## Tuning the density of ZnO (wurtzite) by share of Zn replaced by Mg

This brief looks for the share of Zn replaced by Mg at which ZnO (wurtzite) has a density of 4.977 g/cm³, to within 0.100 g/cm³. The calculations use SevenNet-l3i5 and are run with SevenNet. For reference, the available settings are 0, 16.7, 50, 83.3 and 100 %, and no others.

The first run, at 50 %, gives 4.095 g/cm³. With the value too low and only one point so far, we add a run at 83.3 %, which gives 3.189 g/cm³. From the last two runs, a linear estimate gives roughly 18 %. The next run is at 16.7 %, the nearest available setting, with a result of 4.996 g/cm³. The result meets the target within the tolerance, which ends the search after three runs.